Goal: among 11 crystals that contain thallium, a crystal with a volume per atom of 16.216 Å³ (within 0.800 Å³). Each candidate was run singly with PBE in VASP 6.6.1.

Known beforehand, the mean atomic mass of each candidate is listed below.

```
candidate    structure  mean atomic mass (u)
Tl2CdSnTe4       I-42m                143.78
Cr3TlB4           Pmmm                 50.45
VTl3Se4          I-43m                122.50
CsTlI3           Fm-3m                143.60
TlBi2           P6/mmm                207.45
Ga2Tl2Te3Se       Cmcm                126.25
TlIO4            F-43m                 65.88
Mg10TlCd            C2                 46.65
Li3TlTe3         Pm-3m                 86.86
CsTlCl3          Fm-3m                 88.73
InTlBrCl          P4mm                108.64
```

Among crystals that contain thallium, a higher mean atomic mass had mostly gone with a larger volume per atom in earlier results. The search was steered by this.

1. The first crystal calculated was VTl3Se4, with a result of 30.881 Å³.
2. Too high, so a crystal with a lower mean atomic mass was taken next: Cr3TlB4 (mean atomic mass 50.45 u). It gave 10.084 Å³.
3. The last two results, joined by a straight line, placed the target near a mean atomic mass of 71.69 u. The nearest candidate left, TlIO4 at 65.88 u, was run next and gave 24.701 Å³.

Stopped the search after three runs. The results and the search rule placed the mean atomic mass of the wanted crystal between 50.45 u and 65.88 u. No remaining candidate had a mean atomic mass in that range. The closest was Cr3TlB4, with 10.084 Å³.